Finding the biaxial strain in the (001) plane at which Si3SnO8 (Cmmm) reaches a target volume per atom

Question: at which biaxial strain in the (001) plane does the volume per atom of Si3SnO8 (Cmmm) reach 9.239 Å³, within 0.020 Å³? Calculations with PBE in VASP answer it. Runs are possible only at -1, 0, +1 and +2 %.

At 0 %, the first result is 9.110 Å³. The value so far is too low. Since stretching a crystal usually gives it more volume, the next run uses +2 %. It gives 9.378 Å³. The linear estimate from the last two runs is about +1.0 %. We run at +1 %, the closest available setting, and get 9.242 Å³. This meets the target of 9.239 Å³ within the tolerance, and the search stops.